At which biaxial strain in the (001) plane does the minimum direct gap of Si2GeSnO8 (Cmmm) come to 2.784 eV, to within 0.020 eV? This question is addressed through SCAN calculations carried out in VASP. Prior to these calculations, the crystal structures had been relaxed with PBE. It should be noted that results can be obtained only at -1.6, -0.8, 0, +0.8 and +1.6 %.

The initial run was made at -1.6 % and produced 3.034 eV. The first run used the setting at one end of the range, and its value came out too high. That leaves only the settings on one side, so -0.8 % is tried next. It gives 2.906 eV. A linear estimate from the last two results places the target at about -0.04 %. The run was made at 0 %, the closest setting available, and yielded 2.788 eV. The result is within the tolerance, so no further runs are required.